Out of 13 crystals of two elements, which has a density of 6.087 g/cm³, within 0.100 g/cm³? I computed candidates one after another with PBEsol+SOC in the unnamed plane-wave code.

The mean atomic mass is already known for each candidate:

```
candidate,structure,mean atomic mass (u)
MgTe,wurtzite,76.0
InTe,rock salt,121.2
GaAs,zinc blende,72.3
CaF2,fluorite,26.0
SnTe,rock salt,123.2
AlRu,CsCl type,64.0
CaSe,rock salt,59.5
BaTe,rock salt,132.5
PbI2,CdI2 type,153.7
CuI,P4/nmm,95.2
AlN,wurtzite,20.5
YTe,rock salt,108.3
ZnS,wurtzite,48.7
```

Going by past results for crystals of two elements, those with a higher mean atomic mass mostly show a higher density, and the candidate is chosen accordingly.

First candidate CaF2, result 3.256 g/cm³.

Fell short. Next, CuI, whose mean atomic mass is higher at 95.2 u, gives 6.090 g/cm³.

So the answer is CuI, with 6.090 g/cm³ for a target of 6.087 g/cm³, found in two runs.